The exercise asked at which biaxial strain in the (0001) plane the band gap of SrSnB2O6 (R-3) reached 4.03 eV, within 0.01 eV. Calculations with SCAN in VASP 6.6.1 were used to answer it. Before these calculations, the crystal structures had been relaxed with PBE. The available settings were 0, +1, +2 and +3 %, and no calculations were made between or beyond them.

We began at 0 % and obtained 4.16 eV. With the first run at the end of the available range and its result too high, every remaining candidate lay on one side. We took +1 % next and obtained 4.10 eV. The linear estimate from the last two runs was about +2.2 %. The closest setting available was +2 %, and it gave 4.03 eV. The value was within the tolerance of the target, which ended the search.